The aim is to find the share of Sc replaced by Al giving Sc3InN4 (Pmmm) a lattice parameter c of 6.3466 Å, accurate to 0.0200 Å. Each run is a MACE-MPA-0+D3(BJ) calculation in MACE. Only the settings 0, 33.3, 66.7 and 100 % are available for runs.

At 33.3 %, the first value obtained is 6.2854 Å. That falls short of the target. To find out which way to go, we add a run at 100 %, and it gives 6.0305 Å. The result moved away from the target, so 0 %, in the opposite direction, is next. It yields 6.3380 Å. This meets the target of 6.3466 Å within the tolerance, so no further runs are needed.